Among 10 films that contain indium, we look for one with a surface energy of 0.238 J/m², within 0.040 J/m². The surface energy is calculated for one candidate at a time with PET-OMat-S in UPET.

The starting point is the mean nearest-neighbour distance of each candidate, which earlier calculations have already supplied:

| candidate | crystal structure | film | mean nearest-neighbour distance (Å) |
|---|---|---|---|
| InP(110) | rock salt | 5.8 Å | 2.71 |
| InFeCo2(110) | Heusler | 4.2 Å | 2.45 |
| InNiAg(100) | I4mm | 6.3 Å | 2.60 |
| In2SbP(11-20) | P3m1 | 8.7 Å | 2.63 |
| LuInCu2(110) | Heusler | 6.8 Å | 2.77 |
| AlIn2Sb2As(100) | Imm2 | 8.8 Å | 2.62 |
| GaIn2As2P(100) | I-4m2 | 8.4 Å | 2.53 |
| Sc2AlIn2N5(100) | C2/m | 13.7 Å | 2.15 |
| AlGaIn2N4(11-20) | P3m1 | 5.1 Å | 1.93 |
| InSe(110) | rock salt | 4.2 Å | 2.79 |

Earlier results for films that contain indium show that those with a larger mean nearest-neighbour distance mostly have a lower surface energy. This trend guides the choice among the candidates.

For GaIn2As2P(100), tried first, the surface energy is 0.502 J/m². The result is above the target. Turning to a crystal with a larger mean nearest-neighbour distance, we pick In2SbP(11-20) (2.63 Å) and get 0.301 J/m². The last result lies above the target, which calls for a larger mean nearest-neighbour distance. The candidate InP(110), at 2.71 Å, yields 0.604 J/m². The result for InP(110) moved away from the target, against the rule of thumb, so the mean nearest-neighbour distance is not all that counts. The search goes on. To bring the value down toward the target, we take InSe(110), with a larger mean nearest-neighbour distance of 2.79 Å. Its result is 0.225 J/m². The value now falls within the accepted range around the target, so this is the crystal the search was after.